The aim is to find the biaxial strain in the (001) plane at which the in-plane stress of W3Mo4 (Fmmm) reaches 6.454 GPa, within 0.800 GPa. Calculations with PBE in VASP 6.6.1 answer this. Runs were possible only at the settings -1.6, -0.8, +0.8 and +1.6 %.

We begin at −0.8 %. The result is −3.944 GPa.

The value obtained so far is too low. Since more stretching needs more tensile stress, the search moves to +1.6 %. This run gives 6.949 GPa. The tolerance is met, and the search stops after two runs.